# A hunt through crystals that contain zinc for a given volume per atom

There are 10 crystals that contain zinc to choose from. We want one with a volume per atom of 29.1 Å³, give or take 0.5 Å³. Each candidate is calculated in turn with LDA in GPAW. The mean atomic mass of every candidate is already known. The table lists it.

| candidate | mean atomic mass (u) |
|---|---|
| LaZn5 (P6/mmm) | 77.63 |
| Sr2ZnWO6 (I4/m) | 52.05 |
| MgZn2CdO4 (Pmm2) | 41.43 |
| MgZnTe2 (P3m1) | 86.22 |
| Zn2CdSe3 (P3m1) | 80.01 |
| MgZn3O4 (Pm-3m) | 35.56 |
| ZnCdHgS3 (Imm2) | 79.09 |
| Zn2BeSe3 (I-4m2) | 62.78 |
| MgZnS2 (P-4m2) | 38.45 |
| Zn4TeSe2S (Pm) | 72.39 |

A rule of thumb guides the next pick. In earlier results for crystals that contain zinc, those with a higher mean atomic mass mostly have a larger volume per atom. For Zn4TeSe2S, the first candidate, the volume per atom is 21.9 Å³. To bring the value up, we need a higher mean atomic mass. Zn2CdSe3 has 80.01 u and gives 23.2 Å³. That falls short. Next is MgZnTe2, whose mean atomic mass is higher at 86.22 u. The calculation yields 29.4 Å³. That matches the target of 29.1 Å³. The search ends here, after three runs.